# Finding the biaxial strain in the (100) plane that gives Cs2CoSe2 (Ibam) a target strain normal to the plane

At which biaxial strain in the (100) plane does the strain normal to the plane of Cs2CoSe2 (Ibam) come to -0.768 %, within 0.200 %? Calculations with PBEsol in the unnamed plane-wave code answer the question. For this question, the data set offers runs at -1.6, -0.8, +0.8 and +1.6 % and nowhere else.

A first run at -0.8 % returns 1.028 %.

So far the result is too high. Because a crystal that is stretched in a plane usually gets thinner across it, the next run uses +1.6 % and obtains -1.241 %.

The last two runs, joined by a straight line, point to about +1.10 %. The closest available setting, +0.8 %, gives -0.646 %.

The target, -0.768 %, is reached within the tolerance, and the search stops.